We want the in-plane stress of NaSbO3 (R-3) to come to -2.9 GPa, within 0.3 GPa, and ask which biaxial strain in the (0001) plane achieves this. The answer comes from LDA calculations in CP2K 2026.2. The choice is restricted to -1, -0.5, +0.5 and +1 %, since these are the only settings at which a run can be made.

We begin at +1 % and obtain 2.8 GPa. So far the value is too high. Physics gives a clear hint here: more stretching needs more tensile stress. Following that hint, we move to +0.5 % and obtain 1.5 GPa. Drawing a straight line through the last two results, we expect the target at roughly -1.19 %. We run at -1 %, the closest available setting, and obtain -2.9 GPa. That is close enough to the target of -2.9 GPa, so we stop.